Using MACE-MPA-0 in MACE, we look through 15 crystals that contain phosphorus one by one for an elastic constant C13 of 71 GPa, within 3 GPa. The table below lists the mean nearest-neighbour distance for each candidate, taken from earlier calculations.

| candidate | mean nearest-neighbour distance (Å) |
|---|---|
| Ni4P3S5 (R3) | 2.1929 |
| Ti4Al2PC (P-3m1) | 2.3884 |
| Al3Ga2As3P2 (R3m) | 2.4257 |
| MgZr2P3Cl (P4/mmm) | 2.5888 |
| In5Sb3AsP (R3m) | 2.7209 |
| In5P4N (R3m) | 2.4555 |
| Ga2BP3 (P3m1) | 2.1804 |
| Ca4SbPO (I4mm) | 2.5906 |
| W2P3 (P-6m2) | 2.3445 |
| Ga2InAsP2 (P3m1) | 2.4482 |
| Ga2B2Sb3P (R3m) | 2.2792 |
| Al4Sb2AsP (R3m) | 2.5054 |
| Al5As4P (I-4m2) | 2.4495 |
| KAg2PS4 (I-42m) | 2.3406 |
| CaPCN (R3m) | 1.6575 |

Previous results for crystals that contain phosphorus point to a trend: a larger mean nearest-neighbour distance mostly comes with a lower elastic constant C13. The search follows this trend.

For In5Sb3AsP, the first candidate, the calculated elastic constant C13 is 27 GPa. Since the value is too low, a crystal with a smaller mean nearest-neighbour distance comes next. That is Al5As4P, at 2.4495 Å, and it yields 72 GPa. That matches the target of 71 GPa, and the search stops after two runs.